In this section I try to find which of 11 crystals that contain vanadium has a bulk modulus of 236.3 GPa to within 7.0 GPa, calculating the bulk modulus of one candidate after another with MACE-MPA-0 in MACE.

The following table summarises the volume per atom of each candidate as known from earlier calculations.

```
candidate  structure  volume per atom (Å³)
TaVBe2C2       P-6m2                 8.484
TiVSn2S8        C2/m                21.858
VCrO3            R-3                10.472
HfNbVN3         I4mm                10.719
Ti3VSi4         Pmmm                14.050
ZrV4N5          R-3m                 9.298
NbV4N5          R-3m                 8.992
TaVCo6          Cmme                11.762
Ta2VC3          Immm                10.564
VCoAs2        Pmn2_1                14.674
VAlCo2       Heusler                11.866
```

Earlier results for crystals that contain vanadium show that those with a larger volume per atom mostly have a lower bulk modulus, and this trend was used to guide the choice of candidates. I started with Ta2VC3, and its bulk modulus comes out as 330.2 GPa. The result is too high, which points to a larger volume per atom. The next candidate is therefore VCoAs2, with a volume per atom of 14.674 Å³, and it gives 129.1 GPa. From a linear estimate based on the last two results, the target lies at a volume per atom of about 12.483 Å³. I therefore chose VAlCo2, the nearest remaining candidate with 11.866 Å³, which gives 199.0 GPa. The result is too low, which points to a smaller volume per atom. The next candidate is therefore HfNbVN3, with a volume per atom of 10.719 Å³, and it gives 290.3 GPa. The last two results give a straight line that reaches the target at a volume per atom of roughly 11.397 Å³, and TaVCo6, whose volume per atom of 11.762 Å³ is nearest among those left, gives 209.9 GPa. This brings the search to an end without a result. The computed values and the rule behind the search point to a volume per atom from 10.719 Å³ to 11.762 Å³ for the crystal we want, and the list of untried candidates contains nothing in that window. The closest we came was TaVCo6, at 209.9 GPa.